A crystal with a shear modulus of 17.36 GPa, to within 0.70 GPa, is to be found among 12 crystals that contain tellurium. Each candidate is calculated in turn with PBEsol in the unnamed code. Values of the volume per atom from earlier calculations are given below for all candidates.

```json
[
  {"candidate": "Cu4GeTe5", "structure": "R-3m", "volume per atom (Å³)": 20.6},
  {"candidate": "CdAg2SnTe4", "structure": "I-42m", "volume per atom (Å³)": 32.8},
  {"candidate": "Zn4Te3Se", "structure": "P-43m", "volume per atom (Å³)": 26.5},
  {"candidate": "PtPbTeSe", "structure": "P4/mmm", "volume per atom (Å³)": 23.9},
  {"candidate": "CdAg2SiTe4", "structure": "I-42m", "volume per atom (Å³)": 30.5},
  {"candidate": "Cd4Te2SeS", "structure": "Pm", "volume per atom (Å³)": 30.1},
  {"candidate": "Sr4Te3S", "structure": "Pm-3m", "volume per atom (Å³)": 33.9},
  {"candidate": "ZnCd3Te2SeS", "structure": "Cm", "volume per atom (Å³)": 28.5},
  {"candidate": "Zn2CdTe2S", "structure": "Cm", "volume per atom (Å³)": 26.5},
  {"candidate": "Ga2Ag2TeSe3", "structure": "Fmm2", "volume per atom (Å³)": 25.6},
  {"candidate": "Zn5CdTe5S", "structure": "P3m1", "volume per atom (Å³)": 27.4},
  {"candidate": "Zn3Te2Se", "structure": "I-4m2", "volume per atom (Å³)": 26.0}
]
```

Earlier results for crystals that contain tellurium show that those with a larger volume per atom mostly have a lower shear modulus. This was used to guide the choice of candidates. Cu4GeTe5 is calculated first. A shear modulus of 30.46 GPa is obtained. A crystal with a larger volume per atom is required, as the last value is too high. Zn5CdTe5S, whose volume per atom is 27.4 Å³, yields 21.06 GPa. A straight line through the last two results puts the target at a volume per atom of about 30.1 Å³. Of the remaining candidates, Cd4Te2SeS comes closest with 30.1 Å³, and it gives 14.06 GPa. The straight line through the two latest results indicates a volume per atom of about 28.8 Å³. Among those left, ZnCd3Te2SeS, at 28.5 Å³, is nearest. It yields 16.97 GPa. The target of 17.36 GPa is matched within the tolerance by this crystal, and the search was closed after four runs.